# Which of the crystals of four elements has the band gap we want

Among 9 crystals of four elements, is there one whose band gap comes to 3.8 eV, within 0.1 eV? The band gap of each candidate is worked out in turn, using rSCAN in VASP. Before any of these values were calculated, the structures were relaxed using HSE06. The table below gives the mean atomic mass, already known, for each of the candidates.

| candidate | mean atomic mass (u) |
|---|---|
| KNaTa2O6 (P4/mmm) | 52.0 |
| Ba2BiSbO6 (R-3) | 70.1 |
| ZnAl4As4Se (R3m) | 55.2 |
| GaCdSbTe (R3m) | 107.9 |
| AlCdSbTe (R3m) | 97.2 |
| Al2Ag2TeSe3 (C2) | 79.3 |
| Zn2SiSnP4 (I-4) | 50.2 |
| SrGe2PbO6 (Fm-3m) | 53.6 |
| LaLuAl2O6 (P4/mmm) | 46.4 |

Looking at earlier results for crystals of four elements, a higher mean atomic mass generally comes with a smaller band gap. This trend, limited to crystals of four elements, shapes the search.

We start with ZnAl4As4Se, which gives 1.8 eV. Too low, so we turn to a lower mean atomic mass, choosing LaLuAl2O6 (46.4 u), which gives 3.8 eV. That settles it: this is the crystal that meets the target of 3.8 eV.